Progress on screening gallium-doped crystals by maximum gap near the Fermi level

Which of these 13 gallium-doped crystals has a maximum gap near the Fermi level of 3.503 eV, within 0.100 eV? We calculate the maximum gap near the Fermi level one candidate at a time with GFN1-xTB in tblite. We already have the distance to the site's neighbours for all candidates from earlier work, as follows.

| candidate | crystal structure | defect | mean distance to neighbours (Å) |
|---|---|---|---|
| BN | wurtzite | Ga-doped, cell of 72 atoms | 1.80 |
| GeC | P3m1 | Ga-doped, cell of 30 atoms | 2.07 |
| Si3PbC4 | P3m1 | Ga-doped, cell of 32 atoms | 2.07 |
| GeSiC2 | R3m | Ga-doped, cell of 28 atoms | 2.12 |
| Si5GeN8 | I-4 | Ga-doped, cell of 28 atoms | 1.98 |
| Si5Ge6Sn | C2 | Ga-doped, cell of 48 atoms | 2.55 |
| Si2GeC3 | P3m1 | Ga-doped, cell of 24 atoms | 2.10 |
| Mo2SeS3 | R3m | Ga-doped, cell of 24 atoms | 2.49 |
| Si3SnC4 | P-43m | Ga-doped, cell of 32 atoms | 2.08 |
| Si5PbC6 | P3m1 | Ga-doped, cell of 36 atoms | 2.13 |
| BP | wurtzite | Ga-doped, cell of 36 atoms | 2.26 |
| Si | I4_1/amd | Ga-doped, +1% biaxial strain in the (001) plane, cell of 54 atoms | 2.50 |
| BAs | zinc blende | Ga-doped, cell of 32 atoms | 2.29 |

Earlier results for gallium-doped crystals show that those with a larger distance to the site's neighbours mostly have a smaller maximum gap near the Fermi level. We use this to guide the choice. The search opens with Ga-doped Si5Ge6Sn. Its maximum gap near the Fermi level is 0.349 eV. The result is below the target, so the next pick has a smaller distance to the site's neighbours. That is Ga-doped BP, with 2.26 Å, and it gives 2.204 eV. That is too low, so we moved to a crystal with a smaller distance to the site's neighbours: Ga-doped Si5PbC6, at 2.13 Å. It gives 2.128 eV. The result for Ga-doped Si5PbC6 moved away from the target, against the rule of thumb, so the distance to the site's neighbours is not all that matters. We carry on with the search. To bring the value up to the target, we chose a crystal with a smaller distance to the site's neighbours, namely Ga-doped Si5GeN8 at 1.98 Å. The result is 3.489 eV. That matches the target of 3.503 eV, so this crystal is our answer and the search is done.